Finding the biaxial strain in the (010) plane at which Cs2Pb2Br5Cl (Fmm2) reaches a target band gap

Calculations with PBE0@PBE in GPAW were used to determine the biaxial strain in the (010) plane at which Cs2Pb2Br5Cl (Fmm2) attains a band gap of 2.871 eV, within 0.008 eV. The crystal structures used here had previously been relaxed with PBEsol. Only the settings -2.4, -1.6, -0.8 and 0 % are accessible in the present set of runs.

At -1.6 %, the initial calculation yields 2.928 eV. To establish a direction after this too-high value, we calculated at -0.8 %, obtaining 2.981 eV. A straight line through the last two runs reaches the target at about -2.46 %. The nearest available setting, -2.4 %, gives 2.871 eV. No further settings were tried, as this value falls within the tolerance. The search thus required three runs.